We look for the thickness of a hydrogen-capped film with (110) faces that gives Ge (diamond) a minimum direct gap of 0.55 eV, within 0.06 eV, using PBE calculations in the unnamed plane-wave code. Runs can only be set up at the following settings: 6.1, 10.2, 14.3 and 18.3 Å.

The search begins at 18.3 Å, which gives 0.37 eV.

Since the starting setting was an extreme one and its result came out too low, the search can only move in one direction. Trying 14.3 Å gives 0.55 eV. Since this is within the tolerance, no further runs are needed. In total the search took two runs.